### Screening crystals that contain sulfur for a target band gap

This search looked for a crystal among 8 crystals that contain sulfur whose band gap was 4.316 eV to within 0.100 eV. Each candidate was calculated separately with HSE06@PBE in GPAW. Structural relaxation had been done earlier with PBEsol, and those structures were used as input. Each candidate is listed below with its mean atomic mass, which was known before the search.

| candidate | mean atomic mass (u) |
|---|---|
| Hf3SnS8 (I-42m) | 75.9 |
| Zn3CdSe2S2 (Cmm2) | 66.3 |
| CdZnS2 (Pm) | 60.5 |
| Ga3In5S8 (C2) | 65.0 |
| Zn3HgS4 (P-4m2) | 65.6 |
| Li2S (antifluorite) | 15.3 |
| KLiS (P4/nmm) | 26.0 |
| PdPtSe2S2 (P2_1/c) | 87.3 |

Candidates were picked using a trend seen in earlier results for crystals that contain sulfur, where those with a higher mean atomic mass mostly showed a smaller band gap.

Starting with Zn3CdSe2S2, the result was 2.338 eV.

To bring the value up toward the target, KLiS was taken next for its lower mean atomic mass of 26.0 u. The result was 4.265 eV.

With a result within the tolerance around the target of 4.316 eV, this crystal was taken as the match after two runs.